Which of 16 crystals that contain barium has a formation energy of -2.45 eV/atom, within 0.10 eV/atom? The formation energy is calculated with SevenNet-0 in SevenNet, one candidate at a time. Known volumes per atom of the candidates, from earlier calculations:

| candidate | structure | volume per atom (Å³) |
|---|---|---|
| BaLiBi | P-62m | 35.387 |
| Ba3CaTi4O12 | Im-3m | 12.794 |
| BaSe | rock salt | 36.829 |
| BaRu2PbO6 | Imm2 | 13.142 |
| BaSn2PbO6 | I-42m | 14.363 |
| BaSrTiRuO6 | P4/mmm | 12.820 |
| BaNbMnP2 | I-4m2 | 20.576 |
| BaTiAl2O6 | Imm2 | 10.989 |
| BaNaZrBiO6 | F-43m | 15.059 |
| Ba4Sb3 | I-43d | 42.377 |
| Ba2ScNbO6 | Fm-3m | 14.470 |
| Ba4ZrSn3O12 | Im-3m | 14.858 |
| Ba2Sn3PbO9 | P4/mmm | 14.478 |
| BaAl2Pb3Bi2O12 | I4mm | 13.864 |
| BaNi2GeAs | C2/m | 20.293 |
| Ba3P | P6_3/mcm | 60.969 |

The choice is guided by earlier results for crystals that contain barium: a larger volume per atom mostly means a higher formation energy.

BaSe comes first and yields -2.11 eV/atom.

Too high. Next is BaNbMnP2, whose volume per atom is smaller (20.576 Å³). Result: -0.74 eV/atom.

The result for BaNbMnP2 moved away from the target, against the rule of thumb, so volume per atom is not all that counts. The search continues. To come down, the search turns to a smaller volume per atom: BaTiAl2O6 (volume per atom 10.989 Å³) yields -2.80 eV/atom.

By a straight line through the last two results, the target lies at a volume per atom of about 12.618 Å³, so Ba3CaTi4O12 (12.794 Å³) is next: -3.12 eV/atom.

Ba3CaTi4O12 contradicts the rule of thumb, moving away from the target. The volume per atom is not all that counts, and the search goes on. Being too low, the result pointed to a crystal with a larger volume per atom. That was BaNi2GeAs, at 20.293 Å³, with a result of -0.62 eV/atom.

The last two results, joined by a straight line, point to a volume per atom near 14.804 Å³. Ba4ZrSn3O12, at 14.858 Å³, comes nearest and gives -2.51 eV/atom.

This matches -2.45 eV/atom within the tolerance, so this crystal is the one looked for.